**Finding the strain along [0001] under uniaxial stress that gives Sc3Al2N5 (R-3m) the wanted volume per atom**

At what strain along [0001] under uniaxial stress does the volume per atom of Sc3Al2N5 (R-3m) come to 10.02 Å³ (within 0.01 Å³)? To find out, we ran PET-MAD-S 1.6 calculations in UPET. The available settings are -1.5, -1, -0.5 and 0 %, and no others can be run.

Our first run is at -1 %, with a result of 9.98 Å³. Running 0 % next gives 10.05 Å³. The choice of side comes from the fact that stretching a crystal usually gives it more volume, and the value before it was too low. From a straight line through the last two points, the target should be at roughly -0.43 %. At -0.5 %, the nearest setting, we get 10.02 Å³. This is close enough to 10.02 Å³: -0.5 % gives 10.02 Å³. That makes three runs altogether.